Using LDA in the unnamed plane-wave code, we look for the biaxial strain in the (001) plane at which the strain normal to the plane of Cs2HgF4 (I4/mmm) equals 2.06 % to within 0.30 %. Keep in mind that calculations are available only at -3, -1.5, +1.5 and +3 %, so the answer has to be one of these settings.

A first run at -1.5 % gives 1.32 %.

So far the result is too low. Recall that a crystal that is stretched in a plane usually gets thinner across it. Following that, we try -3 % next and obtain 2.76 %.

Neither -3 % nor -1.5 % gives a result within the tolerance, although the target of 2.06 % lies between them and they are adjacent settings. The closest result is the one for -3 %, namely 2.76 %. A straight-line estimate between the two places the target at about -2.3 %.